The aim here is to find the share of Hf replaced by V at which HfN (rock salt) has a mean nearest-neighbour distance of 2.252 Å, to within 0.010 Å, using r2SCAN+D3(BJ) in the unnamed code. Runs can be carried out at 0, 25, 50, 75 and 100 % but not in between or beyond these settings.

At 50 %, the starting point, the result is 2.170 Å.

The result lies below the target. To learn which way to go, we add a run at 75 %, which gives 2.111 Å.

From a linear estimate based on the last two runs, the target lies at about 15 %. Running at 25 %, the nearest available setting, yields 2.230 Å.

The last step went the right way but not far enough, so we continue to 0 %. It gives 2.256 Å.

Since this lies within the tolerance, no further runs are needed.